The question here is which of 10 crystals of four elements has an effective hole mass of 2.09 mₑ, within 0.10 mₑ. We calculate the effective hole mass one candidate at a time with LDA in SIESTA 5.4.2. Here is the band gap for each candidate, known from earlier calculations:

```
candidate   structure  band gap (eV)
Ga2InAs2P        Imm2          0.297
MgZr4ZnO10       Amm2          4.178
BiSb3Br4O4       I4mm          1.373
Al2Ga2SbP3         Pm          0.564
KNaLi2Te2        Pccm          2.400
Mg4HfSiO8       F-43m          4.378
Cs3TaNb2O9       P4mm          1.433
Sr2HfSnO6        C2/m          4.073
Li6IBrCl4        Cmmm          5.183
AlGa2SbAs2      I-4m2          0.337
```

We can use a trend from earlier results: among crystals of four elements, the band gap and the effective hole mass mostly rise together. So when the effective hole mass should be larger, we pick a candidate whose band gap is larger.

The first candidate is BiSb3Br4O4, which gives 0.79 mₑ. This is below the target. The next crystal is Sr2HfSnO6, whose band gap of 4.073 eV is larger. It gives 2.12 mₑ. The answer is Sr2HfSnO6, with 2.12 mₑ, found after two runs.